### Which of the crystals that contain indium has the wanted minimum direct gap

We search 8 crystals that contain indium for one with a minimum direct gap of 3.048 eV, within 0.100 eV. Each candidate is calculated separately with PBE+D3 in VASP 6.6.1. The relaxed structures come from PBEsol. The mean atomic mass of each candidate is already known:

\begin{tabular}{lr}
\hline
candidate & mean atomic mass (u) \\
\hline
GaInP2 (P3m1) & 61.62 \\
AlGaInN3 (P2\_1) & 42.26 \\
Al2GaInO6 (Cm) & 33.45 \\
Ga3InAs4 (P-43m) & 77.96 \\
AlInS3 (R3c) & 47.60 \\
Al3InO6 (R32) & 29.18 \\
Al2GaInSe6 (Cm) & 71.23 \\
InAlSb2 (P3m1) & 96.33 \\
\hline
\end{tabular}

In crystals that contain indium, a smaller minimum direct gap mostly goes with a higher mean atomic mass, according to earlier results. This guides the search.

1. For Ga3InAs4, the first candidate, the minimum direct gap is 0.155 eV.
2. The value is below the target. We move to a lower mean atomic mass and try Al2GaInO6 (33.45 u), which gives 3.080 eV.

The result meets the target of 3.048 eV, so this is our crystal.